## Screening crystals of space group F222 by bulk modulus

Among 8 crystals of space group F222, which one reaches a bulk modulus of 29.1 GPa within 4.0 GPa? The bulk modulus is calculated for a single candidate at a time, using PBE in the unnamed plane-wave code.

Before starting, we gather the formation energies of the candidates from earlier calculations, as shown in the table below.

```
candidate   formation energy (eV/atom)
ZnCdP4                         −0.1629
HfTiSi2Ge2                     −0.4404
ZnCdAs4                        −0.0900
ZrTiSi2Ge2                     −0.4770
Sc2Ta2GaAs                     −0.5120
ZnCdSb4                         0.0051
TiNbSi2Ge2                     −0.4512
TiTaSi2Ge2                     −0.3965
```

Previous results for crystals of space group F222 point to a simple trend, in which those with a higher formation energy mostly have a lower bulk modulus. The choice of candidates follows this trend.

1. We start with TiNbSi2Ge2, which gives 141.1 GPa.
2. The value is too high. ZnCdSb4 has a higher formation energy, namely 0.0051 eV/atom, so it comes next, giving 31.0 GPa.

The value agrees with the target within the tolerance, and the search is complete after two runs.